The task is to find the share of Mg replaced by Sc at which the transverse speed of sound of MgB2 (P6/mmm) reaches 7.18 km/s, to within 0.03 km/s. Calculations with PBEsol in VASP are used to answer it. Only the settings 0, 25, 50, 75 and 100 % are available for calculation.

Starting at 0 %, the value obtained is 6.84 km/s. Because the first setting was at the edge of the range and its value was too low, the remaining settings all lie in one direction. 50 % follows and returns 7.16 km/s. The value falls within tolerance, which concludes the search after two runs.